## Tuning the minimum direct gap of InP (zinc blende) by biaxial strain in the (001) plane

We look for the biaxial strain in the (001) plane that brings the minimum direct gap of InP (zinc blende) to 0.42 eV, within 0.01 eV, calculating each setting with vdW-DF-C09 in SIESTA. Only the settings -1.5, -0.75, 0, +0.75 and +1.5 % are available, so the search is limited to these values.

First setting: 0 %. Result: 0.51 eV. That is too high. One run does not show which way to go, so a second run follows at -0.75 %. It gives 0.52 eV. The last step made things worse, so the next setting, +0.75 %, lies on the other side. It gives 0.42 eV. That result is close enough to the target of 0.42 eV, and we stop after three runs.